# Adjusting the biaxial strain in the (0001) plane to set the volume per atom of Mg2Zn3SeS4 (R3m)

We sought the biaxial strain in the (0001) plane at which Mg2Zn3SeS4 (R3m) had a volume per atom of 21.22 Å³, within 0.06 Å³, and answered the question with PBEsol in VASP 6.6.1. No settings other than 0, +1.5, +3 and +4.5 % could be used for the runs.

A first run was made at +4.5 %. It gave 22.31 Å³. So far the result had been too high. It is known that stretching a crystal usually gives it more volume. The search therefore moved to +1.5 %, and this gave 21.56 Å³. A straight line through the last two runs reached the target at about +0.1 %. The nearest available setting was 0 %, which gave 21.18 Å³. This result met the target of 21.22 Å³ within the tolerance, which ended the search after three runs.

The complete record of runs, in the order in which they were made, is given in the following table.

| strain (%) | volume per atom (Å³) |
|---|---|
| 4.5 | 22.31 |
| 1.5 | 21.56 |
| 0 | 21.18 |